**Dependence of the maximum zone-centre phonon frequency without LO shift of TaAlO4 (Cmmm) on pressure**

Calculations with PBEsol in Quantum ESPRESSO are used to locate the pressure at which the maximum zone-centre phonon frequency without LO shift of TaAlO4 (Cmmm) equals 859.22 cm⁻¹ to within 2.00 cm⁻¹. Runs are available only at 0, 3, 6 and 9 GPa.

The first run, at 9 GPa, gives 885.79 cm⁻¹. A run at one limit of the range gave a value that is too high. The search can only move inward from there. Next comes 3 GPa, with a result of 857.91 cm⁻¹. This meets the target of 859.22 cm⁻¹ within the allowed deviation. No further runs are needed.